### Search among crystals that contain tin for a given mean nearest-neighbour distance

Goal: find one of 11 crystals that contain tin with a mean nearest-neighbour distance of 2.7225 Å, within 0.0300 Å. Candidates are calculated one by one with r2SCAN+rVV10 in VASP 6.6.1.

The table lists the mean atomic mass of each candidate. These values are already known.

| candidate | structure | mean atomic mass (u) |
|---|---|---|
| In6Sn3Te11Se | Cm | 120.4 |
| Mg2ZnSn3O6 | Pm | 47.2 |
| SnSe | Cmcm | 98.8 |
| TiTaSn2O6 | Pmm2 | 56.2 |
| SnC3 | Imm2 | 38.7 |
| BeSnAs2 | I-42d | 69.4 |
| Sn2SeS | Pmm2 | 87.1 |
| HfSnO3 | R-3 | 69.0 |
| Sr2GeSnF8 | P4mm | 43.2 |
| GeSnSe4 | P-3m1 | 84.5 |
| GeSnSe2 | P2_1/c | 87.3 |

Among crystals that contain tin, a higher mean atomic mass mostly goes with a larger mean nearest-neighbour distance. Earlier results show this, and the search uses it.

The search begins with TiTaSn2O6, which gives 2.0010 Å.

This falls short. The next candidate, SnSe, has a higher mean atomic mass of 98.8 u. Its result is 2.7076 Å.

This crystal is the match. The search took two runs.